Among 12 crystals of space group P-6m2, which one has an elastic constant C44 close to 164.1 GPa? We accept anything within 6.0 GPa. Each run is a PET-MAD-S 1.6 calculation in UPET 0.3.1. Earlier calculations already give the volume per atom for each candidate. The table shows them.

| candidate | volume per atom (Å³) |
|---|---|
| Nb4AlSiN2 | 13.696 |
| LiScSeS | 22.163 |
| Cs3BrCl2 | 44.324 |
| TaV2N3 | 9.353 |
| Ca2Cu2AsP | 19.075 |
| InPd4Ge | 15.843 |
| Ba2Na2CS | 25.181 |
| W4MoN5 | 10.120 |
| KPb2PCl2 | 28.952 |
| GaIr2Sb | 17.910 |
| Ta2WCN2 | 10.824 |
| KSr2AsI2 | 38.106 |

Earlier results for crystals of space group P-6m2 show a trend. Those with a larger volume per atom mostly have a lower elastic constant C44. We use this to guide the choice.

The first candidate is GaIr2Sb. Its elastic constant C44 comes out at 102.8 GPa.

We fell short. So we pick TaV2N3, which has a smaller volume per atom of 9.353 Å³. The result is 234.3 GPa.

Use the last two results for a linear estimate. It gives a volume per atom near 13.921 Å³. The best match left is Nb4AlSiN2, at 13.696 Å³, which gives 146.6 GPa.

Fit a line through the two latest results. It suggests a volume per atom of roughly 12.829 Å³. Among the rest, Ta2WCN2 is closest with 10.824 Å³. That gives 164.6 GPa.

This meets 164.1 GPa within the tolerance. So the search has found its crystal.